## Finding a crystal with a given mean nearest-neighbour distance among crystals that contain niobium

Task: among 11 crystals that contain niobium, find one with a mean nearest-neighbour distance of 1.920 Å, within 0.030 Å. Each candidate is calculated in turn with PBEsol in VASP 6.6.1. The mean atomic mass of each candidate is already known:

| candidate | mean atomic mass (u) |
|---|---|
| Li3TaNb2O9 (Cm) | 35.44 |
| TaNb2Ru2W (P4mm) | 125.46 |
| TiNbCN (P3m1) | 41.70 |
| Nb8Ni2SiSn (P422) | 83.95 |
| ZrNb2N3 (P-3m1) | 53.18 |
| TaNb3Zn2Ge4Sb2 (I4mm) | 93.71 |
| Dy2TaNbO8 (P2) | 60.57 |
| TiNbPb2O6 (R3m) | 65.12 |
| BaCaNb2O6 (Fm-3m) | 45.92 |
| LaScTaNbO8 (P1) | 48.81 |
| Nb2CN (P4/mmm) | 52.96 |

Earlier results for crystals that contain niobium help here. In these, the mean nearest-neighbour distance is mostly larger when the mean atomic mass is higher. The calculation for TaNb3Zn2Ge4Sb2 comes first. It gives a mean nearest-neighbour distance of 2.694 Å. The result is above the target. We pick a crystal with a lower mean atomic mass. This is Li3TaNb2O9, at 35.44 u. It gives 1.905 Å. The search ends with Li3TaNb2O9. Its value of 1.905 Å meets the target.